The task is to find, among 14 crystals of space group Cm, a crystal with a Young's modulus of 289.3 GPa, within 8.0 GPa. The Young's modulus is computed for one candidate after another, using PET-OMat-S in UPET.

Earlier calculations give the volume per atom of each candidate. The table below lists these values.

```
candidate,volume per atom (Å³)
YSc4InN6,12.3
MnZn2Cd3O6,14.9
Ta3NbN4O4,13.8
Al5In3P8,22.8
Si21Ge2Sn,21.2
Al5GaAs3P3,22.2
Nb3Co6CuW3,13.4
ZrNb3C2,14.9
ScAl3Ga2N6,11.6
Sr3CaLiGaAs4,27.3
Ni3CuSn2Bi,17.5
Al4As3P,22.8
Mg6Te5S,32.3
AlGaIn4Sb4As2,31.8
```

Among crystals of space group Cm, a larger volume per atom mostly goes with a lower Young's modulus. This is known from earlier results. It helps us choose the next candidate.

Step 1: calculate MnZn2Cd3O6. The result is 68.6 GPa. This is too low. So we choose a crystal with a smaller volume per atom: YSc4InN6, with 12.3 Å³. It gives 291.7 GPa. That is close enough to 289.3 GPa. This crystal is our answer.